It is to be found which of 11 crystals of four elements reaches a minimum direct gap of 2.202 eV to within 0.080 eV. For this, PBEsol+D3(BJ) calculations in VASP 6.6.1 are run on one candidate at a time. Before the values were calculated, the structures were relaxed with PBE.

Known values of the mean atomic mass are available for every candidate, as listed here.

| candidate | structure | mean atomic mass (u) |
|---|---|---|
| Cd7Te2Se2S3 | Imm2 | 93 |
| K4PbTeC | R3m | 72 |
| Cs2SnPbCl6 | P4/mmm | 80 |
| AlGaInAs3 | Imm2 | 73 |
| SiGe2SnO8 | P2/m | 35 |
| Cs2SnPbI6 | P4/mmm | 135 |
| Zn2Al3InO8 | Cm | 32 |
| Zn2Al3GaO8 | Cm | 29 |
| In2SiGeO7 | Cm | 40 |
| MgZn4SnO6 | P3m1 | 42 |
| Al6SbAs4P | Cm | 51 |

For crystals of four elements, it is known from earlier results that a higher mean atomic mass mostly goes with a smaller minimum direct gap. Candidates are chosen with this in mind.

1. A first calculation was made for Cs2SnPbCl6, giving 1.355 eV.
2. Since the result was too low, MgZn4SnO6 was chosen next for its lower mean atomic mass of 42 u. A value of 0.604 eV was obtained.
3. With MgZn4SnO6, the result moved in the wrong direction, contrary to the rule of thumb. The mean atomic mass alone is evidently not decisive, and the search was carried on. To bring the result up, a candidate with a lower mean atomic mass is needed. The next calculation is for Zn2Al3GaO8, with a mean atomic mass of 29 u, and gives 2.124 eV.

This crystal is therefore taken to be the one sought, and the search is concluded after three runs.